# Matching a wanted maximum zone-centre phonon frequency without LO shift among crystals of space group P4/mbm

Which of 9 crystals of space group P4/mbm has a maximum zone-centre phonon frequency without LO shift of 390.7 cm⁻¹, give or take 40.0 cm⁻¹? To answer this, we calculate the maximum zone-centre phonon frequency without LO shift of one candidate after another, using PET-OMAD-S in UPET 0.3.1. The mean atomic mass of every candidate is known in advance and is given in the following table.

```
candidate	mean atomic mass (u)
Ta3B2	113
ScB2C2	18
LiLa2Rh2	98
Zr2TaGe2	102
YB2C2	27
Li2Ga5	52
SrHfO3	63
LaB2C2	37
CrWO6	41
```

Earlier results for crystals of space group P4/mbm show that those with a higher mean atomic mass mostly have a lower maximum zone-centre phonon frequency without LO shift, and we use this to guide the choice of candidates.

As a first candidate we take LaB2C2, which gives 1285.0 cm⁻¹. The result lies above the target. Following the rule of thumb, we pick a crystal whose mean atomic mass is higher, namely Zr2TaGe2 (102 u), and obtain 274.2 cm⁻¹. A straight line through the last two results puts the target at a mean atomic mass of about 95 u. Nearest remaining: LiLa2Rh2 (98 u), which gives 293.6 cm⁻¹. Too low. A crystal with a lower mean atomic mass should bring us closer, so we try Li2Ga5 with 52 u, which gives 367.2 cm⁻¹. With this result the search is over, because this crystal is the one being sought.